### Locating a wanted minimum direct gap among single layers that contain iodine

Which of 12 single layers that contain iodine has a minimum direct gap of 1.40 eV, within 0.10 eV? The minimum direct gap is calculated with r2SCAN in GPAW 26.7.0, one candidate at a time.

The table below collects the mean nearest-neighbour distance of the candidates, as found in earlier calculations.

```json
[
  {"candidate": "In2IBr", "mean nearest-neighbour distance (Å)": 3.044},
  {"candidate": "Zn2PI", "mean nearest-neighbour distance (Å)": 2.401},
  {"candidate": "CaI2", "mean nearest-neighbour distance (Å)": 3.153},
  {"candidate": "BiI3", "mean nearest-neighbour distance (Å)": 3.103},
  {"candidate": "Na2IBr", "mean nearest-neighbour distance (Å)": 2.926},
  {"candidate": "AsI3", "mean nearest-neighbour distance (Å)": 2.879},
  {"candidate": "InI3", "mean nearest-neighbour distance (Å)": 2.938},
  {"candidate": "CdI2", "mean nearest-neighbour distance (Å)": 3.011},
  {"candidate": "GeIBr", "mean nearest-neighbour distance (Å)": 2.892},
  {"candidate": "KI", "mean nearest-neighbour distance (Å)": 3.498},
  {"candidate": "ZrI2", "mean nearest-neighbour distance (Å)": 2.947},
  {"candidate": "Tl2Pt4Bi3I3", "mean nearest-neighbour distance (Å)": 2.761}
]
```

Earlier results for single layers that contain iodine show that those with a larger mean nearest-neighbour distance mostly have a larger minimum direct gap. This guides the choice of the next candidate.

1. Starting with BiI3, the calculation gives 3.05 eV.
2. With the value too high, a candidate with a smaller mean nearest-neighbour distance follows. Tl2Pt4Bi3I3, whose mean nearest-neighbour distance is 2.761 Å, gives 1.40 eV.

Tl2Pt4Bi3I3 meets the target with 1.40 eV, after two runs.